Looking through crystals that contain strontium for a crystal with a given maximum zone-centre phonon frequency without LO shift

Among 13 crystals that contain strontium, we look for a maximum zone-centre phonon frequency without LO shift of 383.64 cm⁻¹, give or take 30.00 cm⁻¹. The candidates are calculated one after another using MACE-MPA-0 in MACE.

Here is the bulk modulus of each candidate, as found in earlier calculations.

| candidate | bulk modulus (GPa) |
|---|---|
| Sr5TeSe4 (I4/m) | 38.8 |
| Sr2Mg3As2O2 (I4/mmm) | 67.6 |
| SrLiNb2O6 (Cmmm) | 153.8 |
| BaSrCa2Sb2O (I4mm) | 42.9 |
| Sr2RuPbO6 (P4/mmm) | 120.5 |
| SrCaZr2O6 (Fm-3m) | 159.2 |
| SrPt3O6 (Cmmm) | 165.9 |
| BaSrTi2O6 (Fm-3m) | 174.0 |
| SrHfCO (P3m1) | 103.1 |
| Sr2TiRuS6 (I4/m) | 83.3 |
| SrSnPb (P6_3/mmc) | 30.5 |
| Sr3SO2 (P-3m1) | 65.1 |
| SrZrAl2O6 (P-3m1) | 149.0 |

Earlier results give us a hint for crystals that contain strontium. Those whose bulk modulus is higher mostly have a maximum zone-centre phonon frequency without LO shift that is higher, so we pick candidates with that in mind.

Our first calculation is for SrHfCO, and it gives a maximum zone-centre phonon frequency without LO shift of 457.50 cm⁻¹.

That is too high, so the next candidate should have a lower bulk modulus: Sr2TiRuS6, with 83.3 GPa. It gives 381.07 cm⁻¹.

That lies close enough to 383.64 cm⁻¹, so this is the crystal the search was meant to find.